## The Fermi velocity of crystals of three elements: a screening study

BLYP calculations in SIESTA 5.4.2, done one candidate at a time, are used to find which of 15 crystals of three elements has a Fermi velocity within 0.30 ×10⁵ m/s of 4.28 ×10⁵ m/s. The atomic positions and cell shapes had already been relaxed with PBEsol, not with the method used for these calculations.

For all candidates, the mean atomic mass is known in advance:

```json
[
  {"candidate": "TiCu2Au", "structure": "P4/mmm", "mean atomic mass (u)": 92.98},
  {"candidate": "Ti2CoCu", "structure": "P4/mmm", "mean atomic mass (u)": 54.55},
  {"candidate": "Co2NiRu", "structure": "Cm", "mean atomic mass (u)": 69.41},
  {"candidate": "InAgSn", "structure": "Imm2", "mean atomic mass (u)": 113.80},
  {"candidate": "TaRhIr2", "structure": "P4/mmm", "mean atomic mass (u)": 167.07},
  {"candidate": "HfMoN2", "structure": "P-6m2", "mean atomic mass (u)": 75.61},
  {"candidate": "CoNiRu2", "structure": "P3m1", "mean atomic mass (u)": 79.94},
  {"candidate": "InAgBi", "structure": "Imm2", "mean atomic mass (u)": 143.89},
  {"candidate": "Fe2NiPt", "structure": "Pmmm", "mean atomic mass (u)": 91.37},
  {"candidate": "LiMgBi", "structure": "half-Heusler", "mean atomic mass (u)": 80.08},
  {"candidate": "TiFeSb", "structure": "half-Heusler", "mean atomic mass (u)": 75.16},
  {"candidate": "AlPd2Ge", "structure": "C222", "mean atomic mass (u)": 78.11},
  {"candidate": "TiNb2Re", "structure": "P2/m", "mean atomic mass (u)": 104.97},
  {"candidate": "Fe2CoNi", "structure": "P3m1", "mean atomic mass (u)": 57.33},
  {"candidate": "NiCu2Pt", "structure": "Cm", "mean atomic mass (u)": 95.22}
]
```

For crystals of three elements, earlier results suggest that the Fermi velocity is mostly higher where the mean atomic mass is higher. We use this as a guide.

1. TiFeSb is the first candidate. Its result is 2.11 ×10⁵ m/s.
2. The value is too low. TiNb2Re, whose mean atomic mass is higher at 104.97 u, comes next and gives 4.15 ×10⁵ m/s.

The result is within the tolerance, so this is the crystal we were looking for.